At what pressure does the volume per atom of W2Si3Ge (Imma) come to 13.733 Å³ (within 0.020 Å³)? To find out, we ran PBE calculations in CP2K. The available settings are 0, 1.5, 3 and 6 GPa, and no others can be run.

The first result, at 3 GPa, is 13.932 Å³.

The value so far is too high. Since pressure lowers the volume per atom, the next setting to try is 6 GPa, and it gives 13.742 Å³.

With that, the result is inside the tolerance and no further runs are needed.